**Search over biaxial strain in the (10-10) plane for a target mean nearest-neighbour distance in AlH3 (R-3c)**

Below, the biaxial strain in the (10-10) plane is varied for AlH3 (R-3c) until its mean nearest-neighbour distance lies within 0.0007 Å of 1.6926 Å. The calculations were done in VASP 6.6.1 with r2SCAN. Keep in mind that runs exist for -2.25, -1.5, -0.75 and 0 % only.

We start at 0 %, which gives 1.7060 Å. The value so far is too high. Since stretching a crystal usually moves its atoms apart, the next run moves to -0.75 %, which gives 1.7015 Å. A linear estimate from the last two runs puts the target near -2.23 %. We use the closest available setting, -2.25 %, and get 1.6925 Å. Since this is within the tolerance, the search is complete.

The following table gathers the runs discussed above and keeps the order in which they were made.

```json
[
  {"strain (%)": 0, "mean nearest-neighbour distance (Å)": 1.7060},
  {"strain (%)": -0.75, "mean nearest-neighbour distance (Å)": 1.7015},
  {"strain (%)": -2.25, "mean nearest-neighbour distance (Å)": 1.6925}
]
```